**On the choice of pressure for a given band gap of NaN3 (R-3m)**

The question addressed is which pressure brings the band gap of NaN3 (R-3m) to 3.727 eV, within 0.020 eV. Answers are obtained from PBEsol+D3(BJ) calculations carried out in GPAW. The geometries were taken from an earlier relaxation with r2SCAN. Calculations are available only at the following settings: 0, 2.5, 5, 7.5 and 10 GPa.

The search begins at 0 GPa, where the result is 3.983 eV. The first run lay at the limit of the available settings, and its value is too high. Of the settings left, 5 GPa is taken next. The result is 3.733 eV. With this result inside the tolerance, the search is complete after two runs.